We look for the biaxial strain in the (0001) plane at which TiS2 (CdI2 type) has a density of 3.48 g/cm³ (to within 0.01 g/cm³), using LDA in SIESTA. Runs can be performed at 0, +0.5, +1 and +1.5 %, but not at any intermediate setting.

We start at 0 %, which gives 3.57 g/cm³. So far the value is too high. We know that stretching a crystal usually lowers its density, so the search continues with +0.5 % and obtains 3.54 g/cm³. A linear estimate from the last two results points to about +1.50 %, so we run at +1.5 % and obtain 3.48 g/cm³. That result meets the target of 3.48 g/cm³ within the tolerance, and we stop after three runs.